Among 12 crystals that contain lanthanum, we look for a density of states near the Fermi level of 0.7 states/eV per atom, with a tolerance of 0.1 states/eV per atom. The density of states near the Fermi level is calculated with rSCAN in GPAW 26.7.0, one crystal after another. For each candidate the mean nearest-neighbour distance is already known from earlier calculations:

```
candidate           mean nearest-neighbour distance (Å)
Li2La (P6/mmm)                                    3.157
LaZn5 (P6/mmm)                                    2.701
LaHg (CsCl type)                                  3.387
LaMg3 (Fm-3m)                                     3.249
LaMg (CsCl type)                                  3.448
LaS (rock salt)                                   2.942
LaBi (rock salt)                                  3.334
LaB6 (Pm-3m)                                      1.857
LaH2 (fluorite)                                   2.452
LaZn (CsCl type)                                  3.249
LaIn3 (Cu3Au type)                                3.365
LaAg (CsCl type)                                  3.305
```

For crystals that contain lanthanum, earlier results suggest that the mean nearest-neighbour distance and the density of states near the Fermi level tend to rise together. That helps in choosing which candidate to try.

Our first choice is LaH2, with a result of 0.3 states/eV per atom.

We need a higher value, so we choose LaS with its larger mean nearest-neighbour distance of 2.942 Å. It gives 0.5 states/eV per atom.

A straight line through the last two results puts the target at a mean nearest-neighbour distance of about 3.432 Å. Of the crystals left, LaMg comes nearest, at 3.448 Å, and gives 1.0 states/eV per atom.

A linear estimate from the last two results places the target near a mean nearest-neighbour distance of 3.144 Å. The closest remaining candidate is Li2La, with 3.157 Å. It gives 1.0 states/eV per atom.

We did not find the crystal we were looking for. The results and the guiding rule narrow the mean nearest-neighbour distance down to the range from 2.942 Å to 3.157 Å, yet no untried candidate on our list sits inside it. Of everything computed, LaS's value of 0.5 states/eV per atom came closest.